Log: volume per atom of ZrTa2Mo3C6 (P2/m) as a function of biaxial strain in the (001) plane

Question for this entry: at which biaxial strain in the (001) plane does the volume per atom of ZrTa2Mo3C6 (P2/m) come to 11.14 Å³ (within 0.01 Å³)? I answer it with PET-MAD-S 1.6 runs in UPET. I can only run the calculations at 0, +0.8, +1.6 and +2.4 %.

First setting tried: 0 %. Result: 10.98 Å³.

So far the result is too low. I know that stretching a crystal usually gives it more volume, so the next setting to try was +0.8 %. It gave 11.06 Å³.

By a straight line through the last two results, the target lies at about +1.60 %. I ran the nearest setting, +1.6 %, and got 11.14 Å³.

This is within tolerance, so the search ends after three runs.